The question for this part of the work was at what biaxial strain in the (110) plane the band gap of CaLaAlO4 (I4mm) comes to 2.799 eV, within 0.008 eV. We answered it with PBEsol calculations in Quantum ESPRESSO. All calculations start from structures that had previously been relaxed with PBE. The set of settings we were able to run comprises 0, +1, +2 and +3 % and nothing else.

The search opened with a run at 0 %, which gave 2.968 eV. Since the first result was too high and had come from a setting at the edge of the range, every remaining candidate lay on a single side of it. The search moved to +2 %, and this run gave 2.863 eV. Following a straight line through the previous two results, we expected to meet the target at about +3.2 %. The closest available setting, +3 %, gave 2.801 eV. Since this is within the tolerance, the search was complete.